Search among crystals of space group Fd-3m for a crystal with a specified band gap

To identify a crystal with a band gap of 2.72 eV (tolerance 0.09 eV) among 10 crystals of space group Fd-3m, PBE0@PBE calculations were run in GPAW 26.7.0 for one candidate at a time. Prior to these calculations, the structures were relaxed with PBE.

The search was guided by the known mean atomic mass of each candidate, given in the table below.

```json
[
  {"candidate": "AgReS4", "mean atomic mass (u)": 70},
  {"candidate": "Sn3N4", "mean atomic mass (u)": 59},
  {"candidate": "Ta2Ge2O7", "mean atomic mass (u)": 56},
  {"candidate": "Sn2Bi2O7", "mean atomic mass (u)": 70},
  {"candidate": "Ta2Sn2O7", "mean atomic mass (u)": 65},
  {"candidate": "Ge3N4", "mean atomic mass (u)": 39},
  {"candidate": "Si3N4", "mean atomic mass (u)": 20},
  {"candidate": "SnS2", "mean atomic mass (u)": 61},
  {"candidate": "HfS2", "mean atomic mass (u)": 81},
  {"candidate": "NaRhO2", "mean atomic mass (u)": 39}
]
```

Earlier results for crystals of space group Fd-3m showed that those with a higher mean atomic mass mostly had a smaller band gap. This guided the choice of candidates. The search began with Ta2Sn2O7, which gave 3.36 eV. The value was above the target. A crystal with a higher mean atomic mass, HfS2 at 81 u, was calculated next and yielded 2.24 eV. Since the value fell short of the target, the next candidate had a lower mean atomic mass. This was AgReS4 (70 u), which gave 2.69 eV. This crystal met the requirement, and the search ended after three runs.